Calculations with r2SCAN+D3(BJ) in the unnamed plane-wave code are used to find the pressure that brings the lattice parameter a of H9C14NO (P2_1/c) to 20.738 Å, within 0.020 Å. Calculations can be done at 0, 1.5, 3, 4.5 and 6 GPa and at no other setting.

Starting at 0 GPa, the result is 21.089 Å. It is known that pressure usually shortens the lattice parameters. With the current value too high, the search continues at 3 GPa, which yields 20.853 Å.

A straight line through the last two runs reaches the target at about 4.5 GPa. The nearest setting available is 4.5 GPa, which gives 20.768 Å. The direction was right, but the step was too short. A run further on, at 6 GPa, gives 20.690 Å. Both 4.5 GPa and 6 GPa miss 20.738 Å, although the target lies between their results and no setting exists between them. The best available choice is 4.5 GPa, which gives 20.768 Å. A linear estimate puts the crossing near 5.1 GPa.